In this example, the question is which of 9 crystals of space group P-31m that contain arsenic has a mean nearest-neighbour distance of 2.84 Å, within 0.02 Å. We calculate the mean nearest-neighbour distance for one candidate at a time, using r2SCAN in VASP 6.6.1.

The following table shows the mean atomic mass of each candidate, known in advance.

| candidate | mean atomic mass (u) |
|---|---|
| HgAs2O6 | 50 |
| PbAs2O6 | 50 |
| CdAs2O6 | 40 |
| CaAs2O6 | 32 |
| PdAs2O6 | 39 |
| Nb6AsC5 | 58 |
| SrAs2O6 | 37 |
| Zr10SiSb6As | 97 |
| SrAs2S6 | 48 |

Among crystals of space group P-31m that contain arsenic, those with a higher mean atomic mass have mostly shown a larger mean nearest-neighbour distance in earlier results. That rule guides the choice here.

1. First on the list is SrAs2O6, which gives a mean nearest-neighbour distance of 1.92 Å.
2. Because the result is too low, we choose Nb6AsC5, whose mean atomic mass of 58 u is higher. Its result is 2.26 Å.
3. Next, we draw a straight line through the last two results. It meets the target near a mean atomic mass of 94 u, so we take Zr10SiSb6As, the closest remaining candidate at 97 u, and get 2.84 Å.

This time Zr10SiSb6As gives 2.84 Å, which is within the tolerance. We can stop after three runs.